Search over pressure for a chosen lattice parameter c of Ga4SbN3 (P3m1)

Target for Ga4SbN3 (P3m1): a lattice parameter c of 13.9998 Å, within 0.0200 Å. I vary the pressure and calculate each setting with rev-vdW-DF2 in VASP 6.6.1. Runs are possible at 0, 0.5, 1 and 2 GPa only, so I have to work with those points.

The first setting I try is 0 GPa. Result: 14.0321 Å.

The last result is too high, and pressure usually shortens the lattice parameters. I therefore chose 1 GPa as the next setting. Result: 13.8821 Å.

The target lies between the results at 0 GPa and 1 GPa, so I run 0.5 GPa next, between the two. Result: 13.9567 Å.

Between 0 GPa and 0.5 GPa there is no further setting to try. Their results bracket 13.9998 Å, but neither falls within the tolerance. I note 0 GPa as the closest, with 14.0321 Å, and a linear estimate of about 0.21 GPa for where 13.9998 Å would be reached.